For Si3Ge4Sn (P3m1), we want the biaxial strain in the (0001) plane that gives a mean nearest-neighbour distance of 2.4641 Å within 0.0010 Å. Calculations with MACE-MPA-0 in MACE settle this. Keep in mind that runs can be done only at 0, +1.2, +2.4 and +3.6 %.

We start at 0 % and obtain 2.4496 Å.

Our value is too low. It is known that stretching a crystal usually moves its atoms apart. Following that, we try +1.2 % and obtain 2.4572 Å.

From the last two runs, a linear estimate places the target at about +2.3 %. At +2.4 %, the nearest available setting, we obtain 2.4645 Å.

This is within the tolerance, so the search ends here.

Here is the full list of runs, kept in the order in which they were made.

| strain (%) | mean nearest-neighbour distance (Å) |
|---|---|
| 0 | 2.4496 |
| 1.2 | 2.4572 |
| 2.4 | 2.4645 |